The aim of this search is to find the biaxial strain in its plane at which the mean nearest-neighbour distance of W3MoSe6S2 (single layer) reaches 2.458 Å, within 0.001 Å. Each setting is checked by a calculation with PBEsol in VASP. Calculations are limited to a fixed set of settings, namely -1, 0, +1 and +2 %.

At +2 %, the starting point, the result is 2.471 Å. The value obtained so far is too high. Because stretching a crystal usually moves its atoms apart, the search moves to 0 %, which gives 2.458 Å. Since the result falls inside the tolerance, the search is complete after two runs.